At which biaxial strain in the (100) plane does the volume per atom of ZrTi2TaSi4 (Pmmm) reach 15.143 Å³, within 0.030 Å³? Calculations with PBEsol in GPAW answer this. The settings available for runs are -3.6, -2.4, -1.2 and 0 %, and no others.

First run: at 0 %, the value is 15.346 Å³. So far the result is too high. Since stretching a crystal usually gives it more volume, the next run uses -2.4 %. The result is 14.981 Å³. A linear estimate from the last two runs points to about -1.3 %. We run at -1.2 %, the closest setting available. The result is 15.159 Å³. The tolerance is met, so the search ends. It took three runs in total.